The question is which biaxial strain in the (001) plane gives Mg2Cd2Te3Se (Fmm2) a band gap of 2.110 eV, within 0.006 eV. Runs at several settings with HSE06@PBE in GPAW answer it. These calculations start from structures that had already been relaxed with PBEsol. For reference, the available settings are 0, +0.8, +1.6 and +2.4 %, and no others.

Starting at 0 %, the calculation gives 2.172 eV. A value above the target at the outermost setting leaves settings on one side only. The next, +1.6 %, yields 2.110 eV. This falls within the tolerance, so the search is complete.